## Selecting one of the crystals of space group R-3c by maximum zone-centre phonon frequency without LO shift

Among 14 crystals of space group R-3c, I searched for one with a maximum zone-centre phonon frequency without LO shift within 20 cm⁻¹ of 618 cm⁻¹, calculating the candidates one at a time with SevenNet-l3i5 in SevenNet.

The following table shows, for every candidate, the volume per atom known from earlier calculations.

```
candidate  volume per atom (Å³)
YGaO3                    11.390
LuAsO3                   13.645
Zn3AuSbO6                13.192
LiWO3                    10.995
LiNbO3                   11.147
ScInO3                   12.760
CuBiO3                   13.935
YAlS3                    19.798
ScTiO3                   11.099
Ni2CuSn3                 17.894
CuAu2Sn3                 22.427
In2O3                    13.274
Zr3O2                    14.562
ScAlO3                    9.700
```

For crystals of space group R-3c, earlier results indicate that a larger volume per atom mostly goes with a smaller value of maximum zone-centre phonon frequency without LO shift, and I chose the candidates with this in mind. I started with LiNbO3, which gives 834 cm⁻¹. The result lies above the target, so the next candidate was Zr3O2, with a larger volume per atom of 14.562 Å³. Its result is 500 cm⁻¹. The linear estimate from the last two results is a volume per atom of about 13.356 Å³. Among the remaining crystals, In2O3 with 13.274 Å³ is nearest, and its result is 570 cm⁻¹. A straight line through the last two results puts the target at a volume per atom of about 12.391 Å³. Of the remaining candidates, ScInO3 comes nearest, at 12.760 Å³. It gives 603 cm⁻¹. So this is the crystal that the search was meant to find, reached after four runs.